Looking for the right lattice parameter a among crystals of space group P6_3mc

Which of these 8 crystals of space group P6_3mc has a lattice parameter a of 3.085 Å, within 0.030 Å? We find out by calculating lattice parameter a for one candidate after another with rev-vdW-DF2 in Quantum ESPRESSO.

We already have the mean atomic mass for every candidate, listed below.

```json
[
  {"candidate": "GaInSeS", "mean atomic mass (u)": 74},
  {"candidate": "SiC", "mean atomic mass (u)": 20},
  {"candidate": "PbBr2", "mean atomic mass (u)": 122},
  {"candidate": "PtS2", "mean atomic mass (u)": 86},
  {"candidate": "GePb4C3", "mean atomic mass (u)": 117},
  {"candidate": "GeSe", "mean atomic mass (u)": 76},
  {"candidate": "ZrS2", "mean atomic mass (u)": 52},
  {"candidate": "BiTeCl", "mean atomic mass (u)": 124}
]
```

In crystals of space group P6_3mc, the trend from earlier results is that the lattice parameter a is mostly larger where the mean atomic mass is higher. We'll let that guide the choice.

Starting with BiTeCl, the result is 4.266 Å. Too high. Next is SiC, whose mean atomic mass is lower at 20 u, and it gives 3.090 Å. So this is the crystal we were looking for.